**Finding the biaxial strain in the (001) plane at which NiPt5Si3 (Amm2) has the density we want**

Which biaxial strain in the (001) plane brings the density of NiPt5Si3 (Amm2) to 14.825 g/cm³? We accept anything within 0.010 g/cm³. To find out, we run PBEsol in VASP. The catch is that runs exist for -3, -2, -1 and 0 % and for nothing in between.

At 0 %, the first run gives 14.794 g/cm³. Right now we are too low. From physics, stretching a crystal usually lowers its density. So the next run should use −2 %. That run gives 14.911 g/cm³. The target lies between the results at −2 % and 0 %. So we try −1 %, which is in between. It gives 14.863 g/cm³. The target 14.825 g/cm³ is between two neighbouring settings, −1 % and 0 %. Each result is outside the tolerance. The closer of the two is 0 %, which gives 14.794 g/cm³. If we connect the two results with a straight line, it reaches the target at about −0.4 %.